## Which of the crystals that contain gallium has the required band gap

Our task is to find, among 10 crystals that contain gallium, a crystal whose band gap equals 0.689 eV within 0.100 eV. Calculations with vdW-DF-cx in VASP are carried out for one candidate at a time. The structures on which these results rest had been relaxed with PBEsol beforehand. The known values of the mean atomic mass for the candidates are given in the following table.

```
candidate  structure  mean atomic mass (u)
Sc2GaN3         Immm                  33.6
GaAlN2           R3m                  31.2
TaGaO4         I-4m2                  52.4
TaNbGa2O8      I-42d                  45.1
GaCu2BTe4        I-4                  89.8
GaBiO3          C2/m                  65.3
RbGaH4         I-4m2                  26.5
GaF3            R-3c                  31.7
GaIn3P4           Cm                  67.3
Ga3In2Sb5      I-4m2                 104.8
```

For crystals that contain gallium, earlier results indicate that the band gap is mostly smaller where the mean atomic mass is higher. The choice of candidate is guided accordingly.

The first calculation, for GaAlN2, yields a band gap of 2.712 eV.

Since the value is too high, the next candidate should have a higher mean atomic mass. We choose GaBiO3 (65.3 u), which gives 1.979 eV.

The result exceeds the target. We therefore turn to GaCu2BTe4, whose mean atomic mass is higher at 89.8 u, and obtain 0.778 eV.

This crystal is therefore the one sought, and the search ends here.